Which of 15 bromine-doped crystals has a change in volume per atom of 4.587 %, to within 0.200 %? To answer this, the change in volume per atom is calculated for individual candidates in turn, using r2SCAN in the unnamed code. Values of the distance to the site's neighbours from earlier calculations are available for all candidates and are tabulated below.

```
candidate    crystal structure                      defect  mean distance to neighbours (Å)
NaSbSe2                   R-3m  Br-doped, cell of 64 atoms                           3.0766
Hg2SeS                    P3m1  Br-doped, cell of 32 atoms                           2.9910
GeSnSeS3                    P1  Br-doped, cell of 36 atoms                           2.7320
TiO2                  I4_1/amd  Br-doped, cell of 30 atoms                           2.4748
Pb3SeS2                    P-1  Br-doped, cell of 36 atoms                           3.2284
RbCa2AsSe                I-4m2  Br-doped, cell of 25 atoms                           2.8857
Na2LiCuSe2               P-6m2  Br-doped, cell of 54 atoms                           2.7694
Ba4Zr3O10               I4/mmm  Br-doped, cell of 34 atoms                           2.8799
NaSc2AgTe4              P4/mmm  Br-doped, cell of 32 atoms                           3.0912
ZnTe                    P6_422  Br-doped, cell of 24 atoms                           2.8739
ThN                  rock salt  Br-doped, cell of 32 atoms                           2.8073
Na4Li2MnCl8             I4/mmm  Br-doped, cell of 30 atoms                           2.8095
Ge                     diamond  Br-doped, cell of 54 atoms                           2.7785
LaNiO3                    R-3c  Br-doped, cell of 40 atoms                           2.2302
Ni3Se4                    C2/m  Br-doped, cell of 28 atoms                           2.5820
```

Earlier results for bromine-doped crystals show that those with a larger distance to the site's neighbours mostly have a smaller change in volume per atom. This guides the choice of the next candidate.

The search begins with Br-doped ZnTe. Its change in volume per atom is calculated as 0.474 %. Since the result falls short of the target, the next candidate should have a smaller distance to the site's neighbours. This is Br-doped LaNiO3 (2.2302 Å), which gives 4.987 %. Since the result exceeds the target, the next candidate should have a larger distance to the site's neighbours. This is Br-doped TiO2 (2.4748 Å), which gives 4.520 %. This crystal matches the target of 4.587 % within the tolerance. The search ends after three runs.